# A screen of crystals of space group P-62m for a desired minimum direct gap

The aim is to identify, among 10 crystals of space group P-62m, one with a minimum direct gap of 2.2 eV within 0.1 eV, and to this end the candidates are calculated one at a time with PBE in GPAW. Previous calculations supply the mean nearest-neighbour distance of all candidates considered here, which are listed in the following table.

| candidate | mean nearest-neighbour distance (Å) |
|---|---|
| Na2WSe4 | 2.666 |
| NaSrP | 3.024 |
| K5LiSe3 | 2.948 |
| Mg4PI5 | 2.688 |
| NaO | 1.959 |
| BaBPF10 | 1.632 |
| Ba2NaLiAs2 | 3.116 |
| Ba2NaLiSb2 | 3.291 |
| Ba2NaLiBi2 | 3.353 |
| Ba2NaLiP2 | 3.038 |

The choice of candidates is guided by earlier results for crystals of space group P-62m, in which the minimum direct gap is mostly smaller where the mean nearest-neighbour distance is larger.

Starting with BaBPF10, the calculation gives a minimum direct gap of 7.2 eV. Because the value exceeds the target, NaSrP is tried next, since its mean nearest-neighbour distance of 3.024 Å is larger. It returns 1.2 eV. A linear estimate based on the last two results suggests a mean nearest-neighbour distance of about 2.792 Å. Of the remaining crystals, Mg4PI5 (2.688 Å) lies nearest to this, and its result is 1.4 eV. Because the value is below the target, Na2WSe4 is tried next, since its mean nearest-neighbour distance of 2.666 Å is smaller. It returns 0.2 eV. Contrary to what the rule of thumb suggests, the value for Na2WSe4 lies further from the target, and the mean nearest-neighbour distance clearly does not account for everything. The search proceeds nonetheless. With the value too low, the next choice is NaO, which has a smaller mean nearest-neighbour distance of 1.959 Å and gives 2.3 eV. This crystal is therefore the one that was sought, and the search ends here.